Which of 14 crystals that contain carbon has a minimum direct gap of 5.77 eV, within 0.10 eV? The minimum direct gap is calculated for one candidate at a time with rev-vdW-DF2 in VASP. The following table gives the known mean atomic mass of every candidate.

```
candidate  structure  mean atomic mass (u)
Au2C2SN2O         Pm                 61.75
Si3C5             Cm                 18.04
GeSnC2         P-6m2                 53.84
B2SeC           P3m1                 28.15
CO             P2_13                 14.00
TiSi3C4         P3m1                 22.52
SiC              R3m                 20.05
FeTe2C2N2       C2/m                 51.87
SnC            P-6m2                 65.36
ZrSiC2        P6_3mc                 35.83
FeC5O5          C2/c                 17.81
HfSiC2        P6_3mc                 57.65
SiCO4           Cmmm                 17.35
Te2C            Pbcn                 89.07
```

Among crystals that contain carbon, a higher mean atomic mass mostly goes with a smaller minimum direct gap, according to earlier results. The search uses this.

The search starts with SnC, which gives 0.91 eV. This is too low, so the next candidate has a lower mean atomic mass: CO, with 14.00 u. It gives 5.82 eV. This is the crystal that was looked for, after two runs.